Target: a surface energy of 0.56 J/m² within 0.03 J/m², among 12 films that contain zinc. Each candidate is calculated in turn with r2SCAN in VASP.

Below are the mean nearest-neighbour distances of all candidates, as calculated earlier.

```
candidate        crystal structure    film  mean nearest-neighbour distance (Å)
ZnHgS2(11-20)                  R3m   4.0 Å                                 2.31
ZnF2(110)                   rutile  13.6 Å                                 1.99
ZnCdO2(010)                     Cm   8.5 Å                                 1.99
Na4ZnCdS4(001)                I222  16.3 Å                                 2.55
ZnS(11-20)                     R3m   5.7 Å                                 2.27
MgZn2(10-10)              P6_3/mmc  13.4 Å                                 2.69
ZnNiS4(010)                 P2_1/c  11.4 Å                                 2.17
ZnHgTeSe(11-20)                R3m   6.5 Å                                 2.51
Zn3SeS2(11-20)                P3m1   7.7 Å                                 2.30
MgZnO2(11-20)                  R3m   8.1 Å                                 1.92
ZnHgTeS(11-20)                P3m1   4.3 Å                                 2.38
MnZnS2(11-20)                 P3m1   3.8 Å                                 2.28
```

For films that contain zinc, earlier results link a larger mean nearest-neighbour distance mostly to a lower surface energy. The choice of candidates follows this. First candidate: ZnCdO2(010), 0.96 J/m². The result is too high, which points to a larger mean nearest-neighbour distance. The next candidate is therefore ZnS(11-20), with a mean nearest-neighbour distance of 2.27 Å, and it gives 0.56 J/m². Close enough to 0.56 J/m², so this is the crystal sought.